Matching a required minimum direct gap among crystals that contain silicon

The search covers 10 crystals that contain silicon for a minimum direct gap of 1.289 eV ± 0.100 eV. Each candidate is calculated separately with PBE in GPAW 26.7.0 with local orbitals. Structural relaxation was done separately, with PBEsol, before these runs. The table gives the known mean atomic mass of every candidate.

| candidate | mean atomic mass (u) |
|---|---|
| HfSi2GeO8 (I-4m2) | 36.27 |
| BeSiN2 (I-42d) | 16.28 |
| Si3SnO8 (Cmmm) | 27.58 |
| SiO2 (P4_12_12) | 20.03 |
| Si3GeSn2N8 (Pm) | 36.17 |
| HfSi2PbO8 (I-4m2) | 47.49 |
| SiO2 (fluorite) | 20.03 |
| HfSi2SnO8 (I-4m2) | 40.11 |
| ZrSiC2 (P6_3mc) | 35.83 |
| RuSi (P2_13) | 64.58 |

Earlier results for crystals that contain silicon show that those with a higher mean atomic mass mostly have a smaller minimum direct gap. This guides the choice of the next candidate. Candidate one, SiO2 (fluorite), yields 2.264 eV. The value is too high. Si3SnO8, whose mean atomic mass is higher at 27.58 u, gives 3.139 eV. The rule of thumb fails for Si3SnO8: its result is further from the target. Factors besides mean atomic mass play a part. To bring the value down, HfSi2PbO8 (mean atomic mass 47.49 u, so higher) is tried: 1.248 eV. The result lies within the tolerance, so the search stops at this crystal.